We seek the biaxial strain in the (110) plane at which TiO2 (I4_1/amd) has a c-axis lattice thermal conductivity at 300 K of 5.00 W/(m K), to within 0.10 W/(m K), and we use PBEsol in VASP to find it. Our calculations admit no settings other than 0, +1.5, +3 and +4.5 %.

A first calculation at +3 % returns 4.42 W/(m K).

The value falls short of the target, and one point alone gives no direction. We therefore run at +4.5 % and find 3.75 W/(m K).

The last two runs, joined by a straight line, point to roughly +1.7 %. We choose +1.5 %, the nearest available setting, and find 5.06 W/(m K).

This meets the target 5.00 W/(m K) within the tolerance and ends the search after three runs.